PET-OMAD-S calculations in UPET, one candidate at a time, seek an estimated Vickers hardness of 3.69 GPa (within 0.10 GPa) among 13 crystals that contain indium.

The formation energy of each candidate is known from earlier calculations:

| candidate | structure | formation energy (eV/atom) |
|---|---|---|
| Al3In2Sb2P3 | Cm | -0.24 |
| Al2Ga3InP6 | P3m1 | -0.40 |
| Al3In3P2N4 | P3m1 | -0.36 |
| In3Sb2P | Imm2 | -0.10 |
| AlIn2SbP2 | I-4m2 | -0.22 |
| InAlSb2 | P-4m2 | -0.09 |
| Al3InP4 | R3m | -0.46 |
| In4SbAs2P | I-42m | -0.16 |
| GaInSb2 | P-4m2 | -0.09 |
| Ga3InB2P6 | P3m1 | -0.10 |
| AlGaIn3As3P2 | Cm | -0.27 |
| AlInP2 | R3m | -0.36 |
| In4As3P | P-43m | -0.20 |

In earlier results for crystals that contain indium, the estimated Vickers hardness is mostly lower where the formation energy is higher. Candidates are chosen accordingly. Starting with Ga3InB2P6 gives 7.40 GPa. Too high. Next is InAlSb2, whose formation energy is higher at -0.09 eV/atom, giving 3.63 GPa. With the result inside the tolerance of the target, this crystal is the one sought. The search took two runs.